### Searching crystals of space group F-43m for a target volume per atom

The task is to find, among 8 crystals of space group F-43m, the one with a volume per atom of 11.44 Å³ within 0.50 Å³. Calculations with PBE in VASP 6.6.1 treat the candidates one by one.

The candidates and their known mean atomic masses are as follows.

| candidate | mean atomic mass (u) |
|---|---|
| SnC4 | 33 |
| TlSnH3 | 65 |
| TaBr5 | 97 |
| SiTe2 | 94 |
| GaBAs4 | 63 |
| La4TaO | 125 |
| RbGaAsO4 | 42 |
| CsAg2 | 116 |

For crystals of space group F-43m, earlier results link a higher mean atomic mass to a larger volume per atom in most cases. The choice of the next candidate follows this trend.

TlSnH3 comes first and gives 16.30 Å³. That is too high, so the next candidate has a lower mean atomic mass: RbGaAsO4, with a mean atomic mass of 42 u. It gives 21.79 Å³. RbGaAsO4 moves the result away from the target, which shows that the mean atomic mass alone does not decide the outcome. Since the value lies above the target, the search picks SnC4, whose mean atomic mass of 33 u is lower. It gives 11.70 Å³. This crystal is the one the search looks for, so the search stops here.